Finding a given density within crystals of space group R-3c

This search looks for a density of 4.819 g/cm³, within 0.200 g/cm³, among 9 crystals of space group R-3c, calculating one candidate at a time with rev-vdW-DF2 in Quantum ESPRESSO 7.5. Each candidate's mean atomic mass is known in advance and listed below.

```
candidate	mean atomic mass (u)
B2O3	13.92
InB2N3	29.74
IrTe6Cl3	106.42
N	14.01
AlB2N3	15.10
B2SbN3	30.90
IrTe6I3	133.85
IrTe6Br3	119.75
ScB2N3	18.10
```

The choice draws on earlier results for crystals of space group R-3c: there, a higher mean atomic mass usually comes with a higher density.

For AlB2N3, the first candidate, the density comes out as 2.423 g/cm³. Too low, so the search moves to a higher mean atomic mass and takes IrTe6Cl3 (106.42 u), which yields 5.983 g/cm³. A lower mean atomic mass should lower the result, so InB2N3 (29.74 u) follows and gives 4.448 g/cm³. A higher mean atomic mass should raise the result, so B2SbN3 (30.90 u) follows and gives 4.694 g/cm³. This crystal fits the target, and no further candidates are needed.